Question: which of 11 films with (110) faces that contain oxygen has an electron affinity of 4.136 eV, within 0.090 eV? The electron affinity is calculated with r2SCAN in VASP, one candidate at a time. Band gap for each candidate, from earlier calculations:

| candidate | crystal structure | film | band gap (eV) |
|---|---|---|---|
| ZrTiO4(110) | C2/m | 11.0 Å | 3.71 |
| PaYO4(110) | I4_1/amd | 7.5 Å | 3.31 |
| HfO2(110) | I4_1/amd | 4.2 Å | 3.41 |
| ZrSiO4(110) | I4_1/amd | 7.0 Å | 4.63 |
| LiInO2(110) | I4_1/amd | 7.7 Å | 1.83 |
| SnO2(110) | rutile | 10.1 Å | 1.25 |
| HfSiO4(110) | I4_1/amd | 4.6 Å | 4.57 |
| Nb2O5(110) | C2/m | 3.7 Å | 3.02 |
| Ba2FeBiO6(110) | Fm-3m | 8.7 Å | 0.93 |
| ZnCdO2(110) | P4/mmm | 4.5 Å | 0.40 |
| TaNO(110) | P2_1/c | 3.5 Å | 2.03 |

For films with (110) faces that contain oxygen, earlier results indicate that the electron affinity is mostly smaller where the band gap is larger. The search uses this to decide which candidate to try. The first candidate is HfSiO4(110). Its electron affinity is 3.611 eV. Too low. Next is a crystal with a smaller band gap, ZrTiO4(110) at 3.71 eV. Result: 3.626 eV. Too low, so the search moves to a smaller band gap. Nb2O5(110) has 3.02 eV and gives 4.054 eV. This crystal meets the target. Done.